For Li2LaIn (Heusler), the aim is to find the pressure at which the density comes to 5.17 g/cm³ within 0.01 g/cm³. Calculations with PET-OMat-S, carried out in UPET 0.3.1, settle the matter. The calculations, however, can be carried out only at the settings 0, 0.5, 1 and 2 GPa, and the answer must therefore be sought among these values.

A first calculation at 1 GPa yields 5.05 g/cm³. It is known that pressure raises the density. With the current value too low, this fixes the side on which the search must continue, and the run with 2 GPa returned 5.17 g/cm³. This lies within the tolerance, and the search ends here.